## Searching crystals that contain aluminium for a given formation energy

Among 14 crystals that contain aluminium, we look for one with a formation energy of -0.8764 eV/atom ± 0.1000 eV/atom. Candidates are calculated one by one with SevenNet-0 in SevenNet 0.13.0.

Table: volume per atom for each candidate, from earlier calculations.

```
candidate         structure  volume per atom (Å³)
AlIn4AsP4                Cm                25.685
CaLaTiAlO6            F-43m                11.366
Al5GaN6                P3m1                10.823
YSc3Al3In2N9           P31m                11.271
Lu2YAlO6                R-3                12.645
Al3CoIr2               C2/m                13.147
AlAs            zinc blende                23.497
AlGaBAs3               P3m1                19.995
MgAl2Ga2CdO8           Imm2                10.831
AlB2AsP2              I-4m2                15.072
LuSc3Al2Ga2O12           R3                10.677
YScAl2N4                 C2                11.155
AlIn3Sb2P2               Cm                29.509
SrNbAl2O6               R32                10.504
```

The choice uses a trend from earlier results for crystals that contain aluminium: where the volume per atom is larger, the formation energy is mostly higher.

Starting with AlGaBAs3, the calculation gives -0.1153 eV/atom.

Too high, so next a crystal with a smaller volume per atom: AlB2AsP2, at 15.072 Å³. It gives -0.2184 eV/atom.

The value exceeds the target, so the choice moves to a smaller volume per atom. CaLaTiAlO6 (11.366 Å³) gives -3.2349 eV/atom.

Drawing a straight line through the last two results gives a volume per atom of about 14.264 Å³. The closest remaining crystal is Al3CoIr2, at 13.147 Å³, with -0.8488 eV/atom.

This matches the target of -0.8764 eV/atom, so this crystal is the one sought. The search ends after four runs.